Which of the 11 films with (111) faces has a maximum atomic spin moment of 0.792 μB, give or take 0.100 μB? I checked one candidate at a time with PBE calculations in CP2K. For the geometries, I used structures relaxed with PBEsol. Here is the density of states near the Fermi level for each candidate, taken from earlier calculations:

```
candidate         crystal structure                     film  DOS within 0.2 eV of the Fermi level (states/eV per atom)
Ni(111)                         fcc                    4.0 Å                                                      1.738
La2MnGa3Cd3(111)                  –  10 Å, Cd at the surface                                                      0.931
La2MnGa6(111)                     –  10 Å, Ga at the surface                                                      0.582
MnNi3(111)               Cu3Au type                    6.1 Å                                                      1.070
Ti4V2Ni3(111)                     –   10 Å, V at the surface                                                      1.991
Fe3Pt(111)               Cu3Au type                   10.6 Å                                                      1.142
Ni3Pt(111)               Cu3Au type                    4.2 Å                                                      1.601
GaNi3(111)               Cu3Au type                    4.1 Å                                                      1.163
La2MnGa3Ge3(111)                  –  10 Å, Ge at the surface                                                      0.306
Fe3Ni2Pt3(111)                    –   8 Å, Pt at the surface                                                      0.774
FeAg(111)                         –   9 Å, Fe at the surface                                                      1.236
```

The guide here was a trend from earlier results for films with (111) faces, in which a higher density of states near the Fermi level mostly comes with a smaller maximum atomic spin moment.

I started with La2MnGa3Cd3(111), which gave 3.549 μB.

The value was above the target. Going to a higher density of states near the Fermi level meant Ti4V2Ni3(111), at 1.991 states/eV per atom, which gave 0.000 μB.

A linear estimate from the last two results gives a density of states near the Fermi level of about 1.754 states/eV per atom. The nearest candidate still left was Ni(111) (1.738 states/eV per atom), which gave 0.711 μB.

The target is met by Ni(111), with 0.711 μB, and the search needed three runs.